Which of 9 crystals of space group Cm that contain sulfur has a band gap of 2.988 eV, within 0.040 eV? We calculate the band gap for one candidate at a time with PBE in ABINIT. We took the crystal structures as relaxed beforehand with PBEsol.

The mean atomic mass needs no new calculation. The values for all candidates are these:

```
candidate   mean atomic mass (u)
Cd3HgS4                    83.26
CdHg3S4                   105.30
ZnCd4S5                    67.53
Cd2SeS                     83.96
Cd4SeS3                    78.10
CdHgS2                     94.28
Mg2SeS                     39.91
Cd4Se3S                    89.83
ZnCd4Se3S2                 81.61
```

Within crystals of space group Cm that contain sulfur, earlier results show the mean atomic masses and band gaps mostly moving in opposite directions, with a higher mean atomic mass usually meaning a smaller band gap. This is what guides our choice. For the first candidate, Cd3HgS4, the calculation gives 0.724 eV. Since this falls short, the next candidate should have a lower mean atomic mass. We take Mg2SeS, with 39.91 u, and get 3.004 eV. So this is the crystal in question, and no further candidates need to be checked.